We look for the biaxial strain in the (001) plane that brings the band gap of CdSO4 (Pmn2_1) to 5.427 eV (tolerance 0.020 eV), calculating with PBE0@PBE in GPAW 26.7.0. The crystal structures were relaxed beforehand with PBE. Calculations can be done at -1.5, 0, +1.5 and +3 % and at no other setting.

Run one is at 0 % and yields 5.697 eV. The value is above the target. To see which way the setting acts, we try +3 % and get 5.415 eV.

Close enough to the target of 5.427 eV. The search ends after two runs. By interpolation between the runs, the exact target of 5.427 eV would lie at about +2.87 %.